Biaxial strain in the (0001) plane and the density of AlGaCu2O4 (P-3m1)

Target: a density of 5.66 g/cm³ within 0.01 g/cm³ for AlGaCu2O4 (P-3m1). Variable: biaxial strain in the (0001) plane. Calculations: PET-MAD-S 1.6, UPET 0.3.1. Runs can be made only at -0.8, 0, +0.8 and +1.6 %.

Run 1 (0 %): 5.74 g/cm³. The value so far is too high. Since stretching a crystal usually lowers its density, the next setting is +0.8 %, on the side this indicates. It gives 5.66 g/cm³. The target is 5.66 g/cm³, and this result is within the tolerance. Total: two runs.